Strain along [110] under uniaxial stress needed to reach a target volume per atom in BeS (zinc blende)

Using rSCAN in GPAW, we determine at which strain along [110] under uniaxial stress the volume per atom of BeS (zinc blende) comes to 14.51 Å³, within 0.01 Å³. Calculations are available only at the following settings: -0.5, 0, +0.5 and +1 %.

The search starts at 0 %, and the value there is 14.43 Å³. Because stretching a crystal usually gives it more volume, a result that is too low tells us which side to search on. The next run uses +1 % and gives 14.51 Å³. The value is within the tolerance, which completes the search after two runs.